### A target density among crystals of space group I4mm that contain nickel

The task is to find which of 10 crystals of space group I4mm that contain nickel has a density of 8.66 g/cm³, within 0.20 g/cm³. The density is calculated for one candidate at a time with SevenNet-l3i5 in SevenNet 0.13.0.

Each candidate's mean atomic mass is available in advance and appears in the table below.

| candidate | mean atomic mass (u) |
|---|---|
| Al3FeCo2Ni2 | 46.51 |
| CoNiCu | 60.39 |
| MnFe2Ni2 | 56.80 |
| HfVNi4Pd2Ge4 | 80.63 |
| CoNiMoSi6 | 42.45 |
| CoNiRuSi6 | 43.02 |
| CeNi2SiGe | 71.64 |
| Al4CoNiRh2 | 53.92 |
| Al4CoNiAg2 | 55.16 |
| MnCoNi | 57.52 |

In crystals of space group I4mm that contain nickel, the density is mostly higher when the mean atomic mass is higher, as earlier results show. The search uses this trend to pick candidates.

The first run, for CoNiMoSi6, yields a density of 5.03 g/cm³.

With the value too low, CoNiCu follows, with a higher mean atomic mass of 60.39 u. It yields 9.00 g/cm³.

Linear estimate from the last two results: a mean atomic mass of about 58.85 u. Nearest candidate left: MnCoNi, with 57.52 u, giving 8.67 g/cm³.

This crystal is the one that was looked for, and the search ends after three runs.